## Selecting among crystals of space group Pm-3m by density

The search covers 15 crystals of space group Pm-3m, looking for a density of 3.707 g/cm³ with a tolerance of 0.300 g/cm³. Each candidate is calculated separately with SevenNet-0 in SevenNet. The search can draw on the mean atomic mass, which is known for every candidate:

| candidate | mean atomic mass (u) |
|---|---|
| ZrRu3C | 81.3 |
| Ga3InSb4 | 101.4 |
| Ca3GeO | 41.8 |
| Ca3SnO | 51.0 |
| Zn4Te3Se | 90.4 |
| ScGa3N4 | 38.8 |
| Ca3PF3 | 29.7 |
| Lu3ZrS4 | 93.0 |
| Ca3PbO | 68.7 |
| Co3SnC | 61.5 |
| Ca3MgSe4 | 57.6 |
| YIn3N4 | 61.2 |
| Hf4CN3 | 96.0 |
| Nb4N | 77.1 |
| Mg3NiO4 | 24.5 |

Earlier results for crystals of space group Pm-3m show that those with a higher mean atomic mass mostly have a higher density, and this guides the choice of candidates. Zn4Te3Se comes first and gives 6.585 g/cm³. The next candidate, Ca3PbO, has a lower mean atomic mass of 68.7 u, chosen because the last result was too high. Its result is 4.899 g/cm³. Joining the last two points by a straight line gives about 53.4 u as the mean atomic mass for the target. Among those left, Ca3SnO at 51.0 u is nearest, with a result of 3.729 g/cm³. With this result the crystal sought is found, and no further candidates are examined.